For NiAs (NiAs type), which biaxial strain in the (10-10) plane gives a mean nearest-neighbour distance of 2.4299 Å? A result within 0.0004 Å counts. We find out with r2SCAN in VASP. Keep the available settings in mind. They are -1, 0, +1 and +2 %, and nothing in between.

First run: at +1 %, we get 2.4292 Å.

The last value was too low. Since stretching a crystal usually moves its atoms apart, the right move is toward +2 %. The result there is 2.4310 Å.

So no setting hits the target. The target, 2.4299 Å, falls between the results for +1 % and +2 %, two neighbouring settings, but both miss by more than the tolerance. The best we have is +1 %, which gives 2.4292 Å. A straight line between the two results would reach the target near +1.4 %.